For VB2 (P6/mmm) we ask which pressure gives a maximum zone-centre phonon frequency without LO shift of 1000 cm⁻¹ within 3 cm⁻¹. The answer comes from a series of PBEsol calculations carried out in VASP. Our choice is restricted to 0, 5, 10 and 15 GPa, because these are the only settings at which a run can be done.

We begin with 5 GPa, which gives 964 cm⁻¹.

Too low. With only one point we do not yet know which way to move, so we run at 10 GPa and get 983 cm⁻¹.

A straight line through the last two runs reaches the target at about 14.5 GPa. The nearest setting available is 15 GPa, and it gives 1001 cm⁻¹.

This matches the target of 1000 cm⁻¹ within the tolerance, so the search stops after three runs.